I sought the biaxial strain in the (100) plane at which the strain normal to the plane of NbAl5AgW2 (Fmm2) comes to 1.155 % with a tolerance of 0.100 %, running r2SCAN calculations in GPAW at several settings. Calculations are available only at the following settings: -1, -0.5, +0.5 and +1 %.

A first calculation at +0.5 % yields -0.539 %. The value so far is too low. Since a crystal that is stretched in a plane usually gets thinner across it, I move to -1 %, which gives 1.196 %. This meets the target of 1.155 % within the tolerance, which concludes the search.